## Finding the biaxial strain in the (001) plane that gives Sr2ZrO4 (I4/mmm) a chosen minimum direct gap

Which biaxial strain in the (001) plane gives Sr2ZrO4 (I4/mmm) a minimum direct gap of 3.17 eV, within 0.01 eV? This is found by calculation, with PBE in CP2K. The structures had been relaxed beforehand with r2SCAN. Calculations are limited to 0, +0.8, +1.6 and +2.4 %.

At 0 %, the first calculation gives 3.35 eV. The first run used the setting at one end of the range, and its value was too high. Only settings on one side remain, so +0.8 % is next. It gives 3.29 eV. A straight line through the two latest points meets the target at roughly +2.40 %. Next is +2.4 %, the nearest available, giving 3.17 eV. The result is within the tolerance. The search is complete after three runs.

All runs described above, in the order they were made:

\begin{tabular}{lr}
\hline
strain (\%) & minimum direct gap (eV) \\
\hline
0 & 3.35 \\
0.8 & 3.29 \\
2.4 & 3.17 \\
\hline
\end{tabular}